Target effective hole mass of Mg2GeSnP4 (I-4): determination of the share of P replaced by As

The share of P replaced by As is sought at which Mg2GeSnP4 (I-4) has an effective hole mass of 0.18 mₑ within 0.01 mₑ. Each run is a PBEsol calculation in the unnamed code. The accessible settings are limited to 0, 25, 50, 75 and 100 %.

A first run at 50 % yields 0.22 mₑ. Since the result is too high and the direction is not yet known, a second run at 100 % follows, giving 0.13 mₑ. By a straight line through the last two results, the target lies at about 72 %. Run at the nearest setting, 75 %: 0.18 mₑ. The result is within the tolerance, so the search stops here, after three runs.